The question is which of 12 crystals of three elements has a formation energy of -1.680 eV/atom within 0.100 eV/atom. To answer it, we calculate the formation energy with PBE+U in VASP, taking the candidates one by one.

From earlier calculations we already know the volume per atom of each candidate, as listed in the following table.

| candidate | volume per atom (Å³) |
|---|---|
| Rb2Ni6O7 (Pnnm) | 12.98 |
| MgFe5O8 (Imm2) | 11.25 |
| Mn3PF12 (Im-3m) | 15.68 |
| Gd9In14Co7 (Fm-3m) | 22.60 |
| Eu4ZrAl15 (R-3m) | 20.17 |
| LiMn2O4 (Imma) | 10.56 |
| TiFe5O8 (R-3m) | 11.26 |
| TaVO4 (I4_1md) | 11.53 |
| EuInPt (Pnma) | 24.54 |
| Gd2Al3Pt6 (R-3c) | 18.45 |
| FeSb2O4 (P4_2/mbc) | 16.69 |
| GdAlAu2 (Pnma) | 20.47 |

Since earlier results for crystals of three elements mostly pair a larger volume per atom with a higher formation energy, we can use the volume per atom to steer the search among these candidates. The search opens with GdAlAu2, whose calculated formation energy is -0.730 eV/atom. Since the result is too high, FeSb2O4 comes next. Its volume per atom of 16.69 Å³ is smaller. The calculation gives -1.712 eV/atom. The result lies close enough to the target of -1.680 eV/atom, and this crystal is therefore the one sought.